**Crystals of three elements screened by band gap**

We look for a band gap of 1.15 eV, within 0.10 eV, among 13 crystals of three elements. The band gap is calculated with PBE+D3(BJ) in SIESTA, one candidate at a time.

The table below gives the known mean atomic mass of each candidate.

```
candidate  structure  mean atomic mass (u)
GaAlP2           R3m                  39.7
Al2AsP           R3m                  40.0
GaInAs2          R3m                  83.6
Mg2ZnO3        P-3m1                  27.0
NaLiO         P4/nmm                  15.3
GaIn3As4       P-43m                  89.2
Ga2AsP         P-4m2                  61.3
AlIn7As8       P-42m                  89.4
NaLi3Br4       Pm-3m                  45.4
BiTeCl        P6_3mc                 124.0
Ba2SO           R-3m                  80.7
ZnGeAs2        I-42d                  72.0
GaIn3P4          R3m                  67.3
```

Among crystals of three elements, a higher mean atomic mass mostly goes with a smaller band gap, according to earlier results. That helps us pick the next candidate.

First up is ZnGeAs2, with a band gap of 0.00 eV. This is too low, so we go to a crystal with a lower mean atomic mass. That is NaLi3Br4, with 45.4 u. Its result is 4.89 eV. The linear estimate from the last two results is a mean atomic mass of about 65.7 u. GaIn3P4, at 67.3 u, is the nearest one left. Its result is 0.52 eV. From the last two results, a straight line points to a mean atomic mass of roughly 64.1 u. We take Ga2AsP, with 61.3 u, as the closest. It gives 1.08 eV. That is close enough to 1.15 eV. This crystal is the one we wanted.